The aim is to find the pressure at which the band gap of BaS (rock salt) reaches 1.903 eV within 0.010 eV. Each run uses PBEsol in Quantum ESPRESSO 7.5. Only the settings 0, 2, 4 and 6 GPa are available for calculation.

A first calculation at 0 GPa gives 1.984 eV. At the starting setting, which lies at one end of the range, the value came out too high. All remaining candidates lie on one side of this setting. Of these, 4 GPa was run next. Its result is 1.834 eV. Drawing a straight line through the last two runs gives about 2.2 GPa. At 2 GPa, the nearest available setting, the result is 1.907 eV. The target is met within the tolerance. The search ends with this run.